Among 14 crystals of space group P3m1, which reaches an effective hole mass of 1.4 mₑ to within 0.1 mₑ? VASP calculations with PBE, one candidate at a time, will tell. For every candidate, the band gap is already available from previous calculations and is listed below.

| candidate | band gap (eV) |
|---|---|
| Tl3BiSbCl9 | 2.62 |
| MgZn7S8 | 2.19 |
| Zn5SnS6 | 0.48 |
| Mg4GeSnO8 | 2.56 |
| Mg3Zn3TeS5 | 0.47 |
| BeCd3Te2Se2 | 0.40 |
| ScAl4BN6 | 2.65 |
| SiSnP2 | 0.71 |
| Zn8Te3Se4S | 0.32 |
| NaBiTe2 | 1.02 |
| LaSc2AlO6 | 3.04 |
| Sc2Al5BN8 | 2.71 |
| Mg2Pb4SeS5 | 1.32 |
| Na2Li2SeS3 | 0.89 |

Earlier results for crystals of space group P3m1 show that those with a larger band gap mostly have a larger effective hole mass. This guides the choice of candidates.

We start with Mg4GeSnO8 and obtain 5.0 mₑ. Above the target. Next is BeCd3Te2Se2, whose band gap is smaller at 0.40 eV, with a result of 0.2 mₑ. The linear estimate is a band gap of about 0.94 eV. Of the remaining candidates, Na2Li2SeS3 comes closest with 0.89 eV, and it gives 1.4 mₑ. This is the crystal that was looked for. Total: three runs.